Strain along [0001] under uniaxial stress and the volume per atom of NaNbS2 (P6_3/mmc)

At which strain along [0001] under uniaxial stress does the volume per atom of NaNbS2 (P6_3/mmc) reach 17.376 Å³, within 0.008 Å³? PBEsol calculations in Quantum ESPRESSO answer this. Calculations are available only at -1.5, -1, -0.5 and 0 %.

First run: 0 %, giving 17.482 Å³. The value so far is too high. Since stretching a crystal usually gives it more volume, the next run uses -0.5 %, which gives 17.428 Å³. A straight line through the last two runs reaches the target at about -0.98 %. The nearest available setting, -1 %, gives 17.372 Å³. The result lies within the tolerance, and the search stops here.